I sought the biaxial strain in the (100) plane at which the mean nearest-neighbour distance of W2Mo2Se5S3 (Cm) reaches 2.451 Å within 0.001 Å, using PET-OMat-S+D3(BJ) calculations in UPET. Calculations can be carried out only at the following settings: -1, 0, +1 and +2 %.

I started the search at +2 %, which gave 2.470 Å.
The value obtained so far was too high. Since stretching a crystal usually moves its atoms apart, I chose 0 % as the next setting, which gave 2.457 Å.
A straight line through the last two runs reaches the target at about -0.9 %. The nearest available setting is -1 %, which gave 2.451 Å.
With this value inside the tolerance, I stopped the search after three runs in total.

The runs discussed so far are summarised below, in the order in which I made them.

```
strain (%),mean nearest-neighbour distance (Å)
2,2.470
0,2.457
-1,2.451
```